Which of 11 crystals that contain molybdenum has a minimum direct gap of 0.9 eV, within 0.1 eV? To find out, we calculate the minimum direct gap for one candidate after another with SCAN in VASP 6.6.1. The crystal structures used here had been relaxed beforehand with PBE+D3(BJ).

Each candidate's mean atomic mass is known in advance, as shown in the following table.

```
candidate   structure  mean atomic mass (u)
WMoTeSe3         P3m1                107.38
WMoTe2Se2       P-6m2                115.49
MoSeS             R3m                 68.99
Mo4Te3Se5        P3m1                 96.79
W2Mo2Se5S3       P3m1                 87.55
WMoSe3S          P3m1                 91.46
W3MoSe5S3          Cm                 94.88
WMo3Se8          Pmm2                 91.95
W2MoSe3S3          Cm                 88.52
WMo3S8           Imm2                 60.68
WMoS4              Cm                 68.01
```

To pick candidates, we rely on what earlier results for crystals that contain molybdenum show: those with a higher mean atomic mass mostly have a smaller minimum direct gap. For WMoSe3S, the first candidate, the calculation yields 1.1 eV. Because the result is too high, we choose Mo4Te3Se5 next, whose mean atomic mass of 96.79 u is higher. Its value is 0.9 eV. Since the result agrees with the target value, 0.9 eV, within the tolerance, this is the crystal we wanted.